At what thickness of a hydrogen-capped film with (001) faces does SiGe (Pmma) reach a band gap of 0.673 eV, to within 0.040 eV? Calculations with LDA in GPAW 26.7.0 answer this. The runs are restricted to 5.5, 11, 16.5 and 22 Å. No other settings can be used.

We start at 11 Å, which gives 0.969 eV. The value is too high, but one run alone does not tell us which way to move. A second run at 5.5 Å gives 1.700 eV. That moved away from the target, so we turn round and try 16.5 Å, on the other side, which gives 0.671 eV. This meets the target of 0.673 eV within the tolerance, so no further runs are needed.